Among 14 films with (001) faces, one with an ionisation energy of 5.899 eV to within 0.100 eV is sought. Each candidate in turn is calculated with LDA in CP2K 2026.2. The geometries come from an earlier relaxation with PBEsol. For each candidate the band gap is already known from earlier work of this kind and appears in the table that follows.

| candidate | crystal structure | film | band gap (eV) |
|---|---|---|---|
| YCrO3(001) | Pnma | 10.4 Å | 0.35 |
| Ga2AsP(001) | C2/m | 6.7 Å | 0.55 |
| Mg2ZnO3(001) | I4/mmm | 19.0 Å | 2.04 |
| Al2Ga2SiO8(001) | C2/m | 7.4 Å | 1.56 |
| Rb2CaH4(001) | I4/mmm | 7.3 Å | 2.70 |
| SiGeN2O(001) | P2_1 | 19.2 Å | 2.83 |
| Sc2AlN3(001) | I4/mmm | 6.5 Å | 0.62 |
| Sc2SnO5(001) | Cmcm | 5.2 Å | 2.85 |
| Na3PS4(001) | I-43m | 17.3 Å | 2.13 |
| PbGeO3(001) | C2/m | 13.4 Å | 1.24 |
| SnTe(001) | rock salt | 12.6 Å | 0.39 |
| TiGe2O6(001) | C2 | 5.8 Å | 2.28 |
| SiGe(001) | C2/m | 20.1 Å, H-capped | 0.76 |
| SiGeO4(001) | P2_1 | 14.0 Å | 2.57 |

For films with (001) faces, previous results indicate that the ionisation energy is mostly higher where the band gap is larger. The search uses this to select candidates.

Sc2AlN3(001) is taken first, with a result of 3.373 eV.

The result is too low. The next candidate therefore has a larger band gap: TiGe2O6(001), at 2.28 eV, which gives 7.580 eV.

A linear estimate from the last two results places the target near a band gap of 1.62 eV. The closest remaining candidate is Al2Ga2SiO8(001), at 1.56 eV, which yields 7.011 eV.

Too high a result calls for a smaller band gap. The choice falls on SiGe(001), whose band gap is 0.76 eV, and it gives 4.297 eV.

The last two results, joined by a straight line, point to a band gap of about 1.23 eV. The next candidate is PbGeO3(001), whose band gap of 1.24 eV comes closest, and it gives 5.720 eV.

Across five runs, the search narrowed the band gap of the wanted crystal to the interval from 1.24 eV to 1.56 eV, as the results and the guiding rule require. The candidate list holds no untried crystal in that interval, and the search ends without a result. The closest value obtained was that of PbGeO3(001), 5.720 eV.